# Effect of biaxial strain in the (10-10) plane on the mean nearest-neighbour distance of AlN (wurtzite), with a target value in view

At which biaxial strain in the (10-10) plane does the mean nearest-neighbour distance of AlN (wurtzite) reach 1.8932 Å, within 0.0007 Å? I answer this with PBE+D3(BJ) calculations in VASP 6.6.1. I can run calculations only at the following settings: -0.8, 0, +0.8 and +1.6 %.

The first run, at -0.8 %, gives 1.8807 Å. My current result is too low, and stretching a crystal usually moves its atoms apart. I therefore chose 0 % and obtained 1.8878 Å. From a straight line through the last two points, the target lies at roughly +0.61 %. I use +0.8 % and get 1.8912 Å. Drawing a straight line through the last two results puts the target near +1.27 %. At +1.6 %, the nearest setting, I obtain 1.8945 Å. I stop here without a hit. The target, 1.8932 Å, falls between the results for the adjacent settings +0.8 % and +1.6 %, and neither result is close enough. I record +1.6 % as the closest, with 1.8945 Å, and a linear estimate of about +1.28 % for the point where 1.8932 Å would be reached.